## Search for a target surface energy among films with (11-20) faces

We sought the crystal among 14 films with (11-20) faces whose surface energy is 0.33 J/m², within 0.04 J/m². The surface energy was calculated for one candidate at a time with PET-OMAD-S+D3(BJ) in UPET.

For each candidate, the mean nearest-neighbour distance has been calculated previously. The values are collected below.

```
candidate        crystal structure    film  mean nearest-neighbour distance (Å)
Al5AsP4(11-20)                 R3m   7.8 Å                                2.335
Al4InP5(11-20)                 R3m   7.8 Å                                2.344
YAgSe2(11-20)                 P3m1   4.1 Å                                2.715
ZnTe(11-20)               wurtzite   6.4 Å                                2.569
AlB2P3(11-20)                 P3m1   5.1 Å                                1.983
MgZnHgS3(11-20)               P3m1   7.9 Å                                2.345
GaAlP2(11-20)                 P3m1  11.5 Å                                2.321
AlP(11-20)                wurtzite  15.4 Å                                2.332
CdPbTeSe(11-20)               P3m1  11.6 Å                                2.711
Cd5SeS4(11-20)                 R3m   6.2 Å                                2.472
B3SbAs2(11-20)                P3m1   5.2 Å                                2.052
ZnCdSe2(11-20)                 R3m   8.1 Å                                2.440
Al2PN(11-20)                  P3m1   3.5 Å                                1.914
ZnS(11-20)                wurtzite   7.6 Å                                2.255
```

Among films with (11-20) faces, a larger mean nearest-neighbour distance mostly goes with a lower surface energy, according to earlier results. We use this to guide the search.

We started with ZnTe(11-20), which gave 0.56 J/m².

The last result exceeded the target. We therefore moved to a larger mean nearest-neighbour distance and calculated CdPbTeSe(11-20) (2.711 Å), obtaining 0.35 J/m².

It is therefore the crystal that was looked for. The search required two runs.